**HfTi2MoC4 (C2/m): tuning the transverse strain through the strain along [010] under uniaxial stress**

For HfTi2MoC4 (C2/m), the transverse strain depends on the strain along [010] under uniaxial stress. The aim is a transverse strain of -0.6 %, within 0.1 %. We calculate it with PET-OMAD-S in UPET 0.3.1. The choice of setting is limited. A run can be made at -2.4, -1.2, +1.2 and +2.4 % only.

The first run, at +1.2 %, gives -0.3 %.

The current value is too high. We recall that a crystal that is stretched in one direction usually shrinks across it. This points to +2.4 % as the next setting, and the calculation gives -0.6 %.

That value falls within the tolerance, and the search stops here.